The question is: what biaxial strain in the (001) plane brings the maximum zone-centre phonon frequency without LO shift of HfTi3O8 (Immm) to 775.3 cm⁻¹, to within 1.0 cm⁻¹? The calculations use PBEsol in VASP. For this question, the set of allowed settings is fixed: 0, +0.75, +1.5 and +2.25 %.

The first run, at 0 %, gives 801.4 cm⁻¹. The result of the first run, made at the edge of the range of settings, was above the target. This leaves settings on one side only. Of these, +1.5 % is run next, with the result 782.4 cm⁻¹. A linear estimate from the last two runs puts the target near +2.06 %. We use the closest available setting, +2.25 %. It gives 775.8 cm⁻¹. This result is within the tolerance, and the search ends after three runs.